**Progress on matching a set mean nearest-neighbour distance among crystals of space group P3m1**

We set out to find which of 11 crystals of space group P3m1 has a mean nearest-neighbour distance of 2.5207 Å, within 0.0100 Å, calculating the mean nearest-neighbour distance with r2SCAN+D4 in VASP 6.6.1 for one candidate at a time.

The mean atomic mass of every candidate is already known and is listed in the table below.

```
candidate   mean atomic mass (u)
Hg6TeSe3S2                 136.0
Al4Te2SeS                   59.3
Al4Se3S                     47.1
Hg2SeS                     128.1
MgHgSe2                     95.7
MgCd2S3                     57.6
Mg3Te2Se                    67.8
Zn2NCl                      45.1
MgCd2Te3                   105.3
MgCd2Se3                    81.0
Zn4Te3Se                    90.4
```

Earlier results for crystals of space group P3m1 show that those with a higher mean atomic mass mostly also have a larger mean nearest-neighbour distance, and this was used to guide the choice of candidates.

For MgCd2Te3, the first candidate, the mean nearest-neighbour distance turned out to be 2.8073 Å.

The result was too high. We therefore chose a candidate with a lower mean atomic mass, Al4Te2SeS with 59.3 u, and obtained 2.5176 Å.

The search therefore stopped with this crystal as the one being looked for.